For GaSe (R3m), find the share of Se replaced by S at which the mean nearest-neighbour distance comes to 2.3107 Å within 0.0060 Å. Each run is a calculation with LDA in CP2K 2026.2. The setting must be one of 0, 25, 50, 75 and 100 %, as no other runs are possible.

At 50 %, the first run gives 2.3500 Å. One run cannot tell which way lowers the value, so the next is at 100 %. It gives 2.3137 Å. Since this lies within the tolerance of the target value, no further runs are needed.